## Strain along [010] under uniaxial stress needed for a chosen volume per atom in GeSn3O8 (Immm)

For GeSn3O8 (Immm), we look for the strain along [010] under uniaxial stress that brings the volume per atom to 11.342 Å³, to within 0.010 Å³, using PET-MAD-S 1.6 calculations in UPET 0.3.1. The available settings are limited to -1.5, -0.75, 0, +0.75 and +1.5 %.

We start at +1.5 %, which gives 11.515 Å³. The current value is too high. It is known that stretching a crystal usually gives it more volume, so +0.75 % is the sensible next setting. It gives 11.454 Å³. Drawing a straight line through the last two results puts the target near −0.63 %. We run the nearest available setting, −0.75 %, and get 11.336 Å³. That is within tolerance of the target, so the search stops here after three runs.